Crystals that contain titanium: selection by bulk modulus

Which of 10 crystals that contain titanium has a bulk modulus of 158.8 GPa, within 5.0 GPa? The bulk modulus is calculated for one candidate at a time with PET-OMAD-S in UPET 0.3.1. Values of the volume per atom from earlier calculations are given for each candidate in the table below.

```
candidate            volume per atom (Å³)
Hf3TiNb2N6 (C2/m)                  10.771
TiNbAl4CuRu (P-4m2)                14.760
Ti4HgPbC2 (P-6m2)                  14.778
Ti2TaVMo2 (Imm2)                   15.961
Hf2Ti2CN (I-4m2)                   14.310
HfTiN2 (R3m)                       13.079
Hf2Ti2CN3 (R3m)                    10.560
Ti3Mo3C2O4 (P-3m1)                 10.030
Ti7NbN8 (C2/m)                      9.436
Zr3TiSi4 (Pm)                      16.640
```

Within crystals that contain titanium, earlier work shows that a lower bulk modulus is mostly found together with a larger volume per atom, and candidates are chosen accordingly.

The first candidate is Hf3TiNb2N6, with a bulk modulus of 257.0 GPa.

The value lies above the target, so Ti4HgPbC2, whose volume per atom of 14.778 Å³ is larger, is calculated next, giving 128.1 GPa.

The straight line through the two most recent results meets the target at a volume per atom of about 13.824 Å³. Nearest of the rest is Hf2Ti2CN, at 14.310 Å³, with a result of 155.6 GPa.

As the value meets the target of 158.8 GPa within the tolerance, the search ends with this crystal.